Biaxial strain in the (001) plane at which Li3AgH8N4 (I-4) attains the wanted volume per atom

For Li3AgH8N4 (I-4), the biaxial strain in the (001) plane giving a volume per atom of 8.60 Å³ within 0.03 Å³ is located with PBEsol calculations in VASP 6.6.1. Calculations can be carried out only at -3, -1.5, 0, +1.5 and +3 %.

A first run is made at +1.5 %, giving 8.42 Å³.
It is known that stretching a crystal usually gives it more volume. With the current value too low, +3 % was therefore chosen next, and 8.60 Å³ was obtained.
With this, 8.60 Å³ is matched within the tolerance after two runs, and the search is closed.